# Finding the biaxial strain in the (0001) plane that gives W2Se3S (P3m1) a chosen mean nearest-neighbour distance

The question is which biaxial strain in the (0001) plane brings the mean nearest-neighbour distance of W2Se3S (P3m1) to 2.4832 Å, within 0.0007 Å. Runs with LDA in SIESTA are used to find it. The available runs cover the settings -0.75, 0, +0.75 and +1.5 %. No other setting can be run.

Starting at 0 %, the calculation returns 2.4875 Å.

The value obtained so far was too high. It is known that stretching a crystal usually moves its atoms apart. The next run therefore used -0.75 %, on the side this points to. It gave 2.4832 Å.

The target of 2.4832 Å is met at -0.75 %, where the result is 2.4832 Å.